## GeO2 (rutile): steering its lattice parameter c with the pressure

Calculations with rigid-ion Morse in LAMMPS 22 Jul 2025 are used to find the pressure at which the lattice parameter c of GeO2 (rutile) comes to 2.860 Å, within 0.001 Å. The available runs cover 0, 4, 8 and 12 GPa and nothing in between.

The search opens at 12 GPa, where the result is 2.851 Å. The value so far is too low. Since pressure usually shortens the lattice parameters, the next setting to try is 8 GPa, which gives 2.860 Å. This result falls inside the tolerance, and the search stops here.